The task is to find the share of Si replaced by Ge at which the band gap of SiO2 (Fd-3m) reaches 6.368 eV, within 0.100 eV. HSE06+D3(BJ) calculations in VASP provide the answer. We relax all structures with PBE before these calculations. We can run calculations only at 0, 25, 50, 75 and 100 %.

A first calculation at 25 % returns 6.546 eV. That is too high, and one run does not show which way to go, so the second run uses 75 %. It gives 5.245 eV. Since the results at 25 % and 75 % bracket the target, we try 50 %, which lies in between, and get 6.048 eV. The search ends without a match. Settings 25 % and 50 % are neighbours and bracket the target of 6.368 eV, yet both results fall outside the tolerance. Setting 25 % comes closest with 6.546 eV. Linear interpolation between the two places the target at about 34 %.